Which of 12 sheets that contain selenium reaches an energy above the bulk of 0.36 J/m², within 0.01 J/m²? We compute candidates one by one using PBE+D4 in CP2K 2026.2. Earlier calculations supply the layer spacing of the candidates. They appear in the following table.

| candidate | form | layer spacing (Å) |
|---|---|---|
| InSe | 2 layers | 8.374 |
| InSbSe3 | 2 layers | 9.281 |
| GaSe | 2 layers | 7.938 |
| Bi2Te2Se | 2 layers | 10.017 |
| Bi2SbAsTe5Se | 2 layers | 9.952 |
| Bi2Sb2Te3Se3 | 2 layers | 9.901 |
| Bi2TeSe2 | 2 layers | 9.808 |
| BiSbTe2Se | 2 layers | 9.928 |
| Ga2TeSe | 3 layers | 8.128 |
| GaSbTeSe2 | 3 layers | 9.425 |
| Sb2Te2Se | 3 layers | 9.732 |
| Bi4Te2Se3S | 2 layers | 9.764 |

Within sheets that contain selenium, earlier results show that a larger layer spacing mostly means a higher energy above the bulk. The search relies on this rule for these crystals only. We begin the search at BiSbTe2Se, which yields 0.44 J/m². Since the value is too high, we try InSbSe3, which has a smaller layer spacing (9.281 Å). Result: 0.41 J/m². We fit a straight line to the last two results and find a layer spacing of about 8.203 Å. Among the rest, Ga2TeSe (8.128 Å) is nearest. It gives 0.36 J/m². That settles it. This crystal is the one sought, found after three runs.